Goal: among 15 crystals that contain hafnium, find one with a volume per atom of 17.24 Å³ within 0.90 Å³. The volume per atom is computed with PBE in VASP for one candidate after another. For each candidate I already have the mean atomic mass:

```
candidate,mean atomic mass (u)
HfAl2N3 (P6_3/mmc),46
NaHf2 (I4/mmm),127
HfSn3Se8 (C2/m),97
Na2Hf2Cd (P-6m2),103
HfH5 (P4mm),31
Hf3H4 (P4/mmm),77
HfO2 (Cm),70
Hf2TaN4 (Cmmm),85
SrHf2O5 (Amm2),66
SrHf (CsCl type),133
Hf4O3 (P-42m),109
HfSbH5 (R-3m),44
HfN (wurtzite),96
Hf8H (I-4m2),159
Hf3SnTe8 (C2/m),140
```

Earlier results for crystals that contain hafnium show that those with a higher mean atomic mass mostly have a larger volume per atom. I used this to guide the choice.

First run: HfN, giving 14.80 Å³. Since the result is below the target, I picked a crystal with a higher mean atomic mass: Hf4O3, at 109 u. It gives 16.71 Å³. This is the crystal I was looking for, so the search ends here.